### A survey of crystals that contain bismuth for a chosen maximum zone-centre phonon frequency without LO shift

The question here is which of 13 crystals that contain bismuth has a maximum zone-centre phonon frequency without LO shift of 214.4 cm⁻¹, within 10.0 cm⁻¹, with the maximum zone-centre phonon frequency without LO shift calculated for one candidate at a time at the r2SCAN level in VASP.

Listed below is the known mean atomic mass of each candidate crystal.

| candidate | mean atomic mass (u) |
|---|---|
| Al3Bi2As (P3m1) | 95.64 |
| AlInBi2 (P-4m2) | 139.94 |
| BiAs (R3m) | 141.95 |
| BiP (R3m) | 119.98 |
| AgBiO2 (R-3m) | 87.21 |
| PtBi (NiAs type) | 202.03 |
| Al2InBiP2 (Cm) | 73.29 |
| NiBi (NiAs type) | 133.84 |
| Bi4TeSO4 (Cmmm) | 105.96 |
| CsBiF4 (R-3m) | 69.65 |
| K3Bi (P6_3/mmc) | 81.57 |
| PdBi (NiAs type) | 157.70 |
| Cs2RbBiF6 (Fm-3m) | 67.43 |

Earlier results for crystals that contain bismuth point to a common trend: where the mean atomic mass is higher, the maximum zone-centre phonon frequency without LO shift is mostly lower. This relation guided the choice of candidates.

1. The first candidate is BiAs, whose maximum zone-centre phonon frequency without LO shift comes out as 166.9 cm⁻¹.
2. Because the last value is too low, NiBi is chosen next for its lower mean atomic mass of 133.84 u, yielding 209.9 cm⁻¹.

This value matches the target of 214.4 cm⁻¹ within the tolerance, so this crystal is the one sought.